Using PBEsol in GPAW 26.7.0, we look for the share of Si replaced by Ge that brings the density of SiS2 (P3_221) to 2.87 g/cm³, allowing a tolerance of 0.06 g/cm³. Calculations are available only at the following settings: 0, 33.3, 66.7 and 100 %.

At 100 %, the initial run returns 3.36 g/cm³. With the extreme setting already giving too high a value, the search can only proceed in one direction. The next run therefore uses 66.7 %, and the value it gives is 3.06 g/cm³. Fitting a straight line to the last two results gives an estimate of about 46 %. The nearest available choice is 33.3 %, where the calculation returns 2.75 g/cm³. No available setting meets the target of 2.87 g/cm³ within the tolerance. The results for the neighbouring settings 33.3 % and 66.7 % bracket it, but both miss. Of the two, 33.3 % comes closest, giving 2.75 g/cm³, and linear interpolation places the target at roughly 46 %.

The runs discussed so far are gathered below, arranged in the sequence in which they were performed.

| share replaced (%) | density (g/cm³) |
|---|---|
| 100 | 3.36 |
| 66.7 | 3.06 |
| 33.3 | 2.75 |